This study addressed the pressure required for a lattice parameter c of 3.365 Å in TiS2 (rutile), within 0.003 Å. The lattice parameter c was calculated with r2SCAN using VASP. Only the settings 0, 2, 4 and 6 GPa were available for the calculations.

We started at 0 GPa and obtained 3.426 Å.

The result was too high, so the next setting was taken on the side indicated by the relation that pressure usually shortens the lattice parameters. 4 GPa was then calculated, giving 3.384 Å.

A linear estimate based on the last two runs gave about 5.8 GPa, and the next calculation was made at the nearest setting, 6 GPa. It gave 3.365 Å.

The target of 3.365 Å was thus met within the tolerance, and no further runs were made.